### Target net spin moment per atom in crystals with the half-Heusler structure

Target: a net spin moment per atom of 0.61 μB, within 0.04 μB. Candidates: 11 crystals with the half-Heusler structure. Method: PBEsol in Quantum ESPRESSO 7.5, one candidate at a time. The table lists the density of states near the Fermi level of each candidate from earlier calculations.

| candidate | DOS within 0.2 eV of the Fermi level (states/eV per atom) |
|---|---|
| VNiAs | 0.9 |
| MnCoSe | 0.5 |
| NiCuPt | 1.5 |
| MnPtSb | 0.3 |
| TiFeSb | 1.1 |
| MnCoTe | 0.4 |
| MnPtSi | 0.4 |
| MnAuSi | 0.2 |
| CoMoSi | 1.3 |
| VNiP | 0.9 |
| MnAgSi | 0.2 |

The choice follows a trend seen in earlier results for crystals with the half-Heusler structure. When the density of states near the Fermi level is higher, the net spin moment per atom is mostly smaller.

First candidate: MnAgSi. Result: 1.33 μB. Too high. We pick a candidate with a higher density of states near the Fermi level, VNiAs (0.9 states/eV per atom). The result is 0.63 μB. This is the one that was looked for. The search stops after two runs.